# Tuning the mean nearest-neighbour distance of ZnCdO2 (P3m1) by biaxial strain in the (0001) plane

We ask at which biaxial strain in the (0001) plane the mean nearest-neighbour distance of ZnCdO2 (P3m1) reaches 2.055 Å, within 0.001 Å. PBE calculations in GPAW 26.7.0 answer this. Calculations are available only at -1, 0, +1 and +2 %.

At 0 %, the result is 2.044 Å. The value so far is too low. Since stretching a crystal usually moves its atoms apart, the next run uses +1 %. It gives 2.050 Å.

A linear estimate from the last two runs gives about +1.8 %. We run at +2 %, the closest setting, and obtain 2.055 Å. The target is reached within the tolerance. In total, three runs were made.

A full list of the runs, in order, is given below.

| strain (%) | mean nearest-neighbour distance (Å) |
|---|---|
| 0 | 2.044 |
| 1 | 2.050 |
| 2 | 2.055 |